The question is at what biaxial strain in the (0001) plane the minimum direct gap of NaScO2 (R-3m) reaches 4.47 eV, to within 0.01 eV. It is answered by calculations with PBEsol in Quantum ESPRESSO 7.5. Worth bearing in mind that runs are limited to 0, +1.5, +3 and +4.5 %.

The first run, at 0 %, gives 4.72 eV. Value too high on the first run, at the limit of the range. With only one side left to try, +3 % is the obvious next step. It returns 4.56 eV. A straight line through the last two runs reaches the target at about +4.7 %. The nearest setting available is +4.5 %, which gives 4.47 eV. This meets the target of 4.47 eV to within the tolerance, and the search ends.